Using r2SCAN in VASP 6.6.1, we calculate the substitution energy of 10 point defects in crystals that contain nitrogen one by one until a value of -1.6 eV, within 0.2 eV, is found. We begin from the change in volume per atom of the candidates, taken from earlier calculations and given in the table that follows.

<table>
<tr><th>candidate</th><th>crystal structure</th><th>defect</th><th>change in volume (%)</th></tr>
<tr><td>Ga5In3N8</td><td>P3m1</td><td>Cd-doped, cell of 48 atoms</td><td>1.51</td></tr>
<tr><td>ZrHf2N2</td><td>R3m</td><td>H-doped, cell of 35 atoms</td><td>0.00</td></tr>
<tr><td>InAlN2</td><td>P3m1</td><td>Ga-doped, cell of 36 atoms</td><td>-1.88</td></tr>
<tr><td>Si3N4</td><td>P31c</td><td>O-doped, cell of 28 atoms</td><td>0.65</td></tr>
<tr><td>HfTa2Nb3N6</td><td>Amm2</td><td>Zr-doped, cell of 24 atoms</td><td>1.00</td></tr>
<tr><td>Al6C3N2</td><td>R-3m</td><td>Ga-doped, cell of 44 atoms</td><td>0.25</td></tr>
<tr><td>Zr2TaNbN4</td><td>Pmm2</td><td>Bi-doped, cell of 32 atoms</td><td>2.95</td></tr>
<tr><td>Ti8CN3</td><td>P-4m2</td><td>B-doped, cell of 24 atoms</td><td>1.73</td></tr>
<tr><td>TiCrN2</td><td>P4/mmm</td><td>Mn-doped, cell of 32 atoms</td><td>0.53</td></tr>
<tr><td>TaNbN</td><td>P31m</td><td>F-doped, cell of 27 atoms</td><td>1.42</td></tr>
</table>

For point defects in crystals that contain nitrogen, earlier results indicate that the substitution energy is mostly higher where the change in volume per atom is larger. The choice of candidates follows this trend. We begin with H-doped ZrHf2N2, whose substitution energy comes out at 3.8 eV. We are above the target, so a crystal with a smaller change in volume per atom comes next. For Ga-doped InAlN2, with -1.88 %, the value is -1.5 eV. This is close enough to the target of -1.6 eV, so this is the crystal we set out to find.